**Searching among crystals of space group Cm that contain antimony for a crystal with a given estimated Vickers hardness**

Here I look among 10 crystals of space group Cm that contain antimony for one with an estimated Vickers hardness of 3.46 GPa within 0.08 GPa, calculating each candidate in turn with PET-MAD-S 1.6 in UPET.

From earlier calculations, the candidates have the following formation energies.

```
candidate	formation energy (eV/atom)
Al2GaBSb4	-0.0120
AlGaIn4Sb6	-0.2289
AlInSbP	-0.3340
GaIn2Sb2As	-0.2737
Ga5SbAs3P	-0.3954
Al5In2SbAsP5	-0.5259
Al5SbAs3P	-0.5407
Ga5SbAs4	-0.3901
In5SbAs3P	-0.3348
AlGaSbAs	-0.3543
```

Earlier results for crystals of space group Cm that contain antimony show that those with a higher formation energy mostly have a lower estimated Vickers hardness. I use this to choose the next candidate.

1. First I calculate Al5In2SbAsP5: 5.64 GPa.
2. To bring the value down I need a higher formation energy, so I calculate AlGaIn4Sb6 (-0.2289 eV/atom) and find 3.50 GPa.

That matches the target of 3.46 GPa within the tolerance, so I stop here.